So here's the problem: for NaNbO3 (R3m), what biaxial strain in the (0001) plane gives a strain normal to the plane of -0.64 %, to within 0.10 %? We'll work it out with r2SCAN calculations in the unnamed plane-wave code. The set of possible runs is limited to -1.5, -0.75, +0.75 and +1.5 %.

The first run, at -0.75 %, gives 0.67 %. The current value is too high. It is known that a crystal that is stretched in a plane usually gets thinner across it. Following that, the next setting is +1.5 %, with a result of -1.25 %. A straight line through the last two results hits the target at roughly +0.79 %. The nearest setting to that is +0.75 %, which gives -0.64 %. So the result falls within the tolerance, and the search is finished after three runs.